## Matching a required cohesive energy among crystals that contain zinc

Among 14 crystals that contain zinc, which one reaches a cohesive energy of 4.38 eV/atom within 0.09 eV/atom? AFQMC calculations in the unnamed code with VASP 6.6.1 test one candidate at a time. All structures come from an earlier relaxation with r2SCAN.

The mean atomic mass of each candidate is already known:

```
candidate	structure	mean atomic mass (u)
ZnAlPSe	R3m	50.6
ZnBeSe2	R3m	58.1
ZnCdO2	P-4m2	52.4
ZnGeO3	R3c	37.2
ZnCdTeSe	Pmm2	96.1
MgZnO2	P-4m2	30.4
CaZnO2	P-4m2	34.4
HgZnTe2	P-4m2	130.3
ZnCdSeS	Pmm2	72.2
ZnTe	zinc blende	96.5
ZnCN2	R-3m	26.4
ZnBeTe2	R3m	82.4
ZnSiO3	R3c	28.3
ZnAlSbSe	R3m	73.3
```

Among crystals that contain zinc, a higher mean atomic mass has mostly gone with a lower cohesive energy in earlier results, and the search uses this as a guide.

The search starts with HgZnTe2, which gives 2.02 eV/atom. The value is too low. With a lower mean atomic mass of 52.4 u, ZnCdO2 is next and gives 3.40 eV/atom. Too low, so the search moves to a lower mean atomic mass. The choice is ZnCN2, with 26.4 u, which gives 4.70 eV/atom. Drawing a straight line through the last two results gives a mean atomic mass of about 32.8 u. CaZnO2, with 34.4 u, lies nearest and yields 4.47 eV/atom. This crystal meets the target of 4.38 eV/atom within the tolerance and is the one that was looked for.